This section describes a search for the share of Ge replaced by Si that brings the volume per atom of Ge (diamond) to 20.295 Å³, within 0.100 Å³. All runs use PET-OMAD-S in UPET. Calculations are available only at the following settings: 0, 25, 50, 87.5 and 100 %.

Starting at 0 %, the value obtained is 22.805 Å³. At the extreme setting used first, the computed value is too high. The remaining settings lie on a single side, and 25 % is taken next. It gives 21.965 Å³. The straight line through the two latest results crosses the target at about 75 %. Accordingly, the next run is made at 87.5 %, the closest available setting. It gives 20.319 Å³. The deviation from 20.295 Å³ is within the tolerance. The search is therefore complete after three runs.